Screening crystals of space group P6_3mc for a target band gap

Calculations with r2SCAN in GPAW 26.7.0 were made, one candidate at a time, to find which of 12 crystals of space group P6_3mc reached a band gap of 2.61 eV, within 0.10 eV. The structures used here had previously been relaxed with PBE. The mean atomic mass of each candidate was already known and is listed in the following table.

| candidate | mean atomic mass (u) |
|---|---|
| TaCrAlC | 68 |
| SiGe3 | 61 |
| SnC | 65 |
| ZrSiO4 | 31 |
| TaCuS2 | 77 |
| SiC | 20 |
| ZnSe | 72 |
| ZrC | 52 |
| NaFeN | 31 |
| ZnS | 49 |
| TaC | 96 |
| HgS | 116 |

In selecting candidates, I relied on the trend found earlier for crystals of space group P6_3mc: those with a higher mean atomic mass mostly showed a smaller band gap.

The search began with NaFeN, which gave 0.53 eV. This was too low, so a crystal with a lower mean atomic mass was tried next: SiC, with a mean atomic mass of 20 u. It gave 2.62 eV. With this result the crystal being looked for had been found, after two runs.